**Searching among crystals that contain aluminium for a target band gap**

The task is to find which of 10 crystals that contain aluminium has a band gap of 1.75 eV, within 0.08 eV. The band gap is calculated one candidate at a time with r2SCAN+D3(BJ)-ATM in the unnamed code.

From earlier calculations, the mean nearest-neighbour distance of each candidate is already known:

| candidate | structure | mean nearest-neighbour distance (Å) |
|---|---|---|
| Al2Ga2InP5 | Imm2 | 2.38 |
| Al2Ga4As3P3 | P1 | 2.38 |
| AlN | wurtzite | 1.88 |
| Al5GaIn2As8 | I-4m2 | 2.48 |
| Zn3Al3Sb2AsSe3 | Cm | 2.47 |
| Th2Al | I4/mcm | 3.08 |
| ZnAlNO | Pca2_1 | 1.86 |
| AlGaInP3 | P3m1 | 2.38 |
| AlGaIn4N6 | Cm | 2.01 |
| Al2GaP3 | P3m1 | 2.36 |

Among crystals that contain aluminium, a larger mean nearest-neighbour distance has mostly gone with a smaller band gap in earlier results. I used that to guide the choice.

The search begins with Al2GaP3. Its band gap is 1.86 eV. That is too high, so the next candidate should have a larger mean nearest-neighbour distance: Al2Ga2InP5, with a mean nearest-neighbour distance of 2.38 Å. It gives 1.72 eV. Al2Ga2InP5 meets the target with 1.72 eV, after two runs.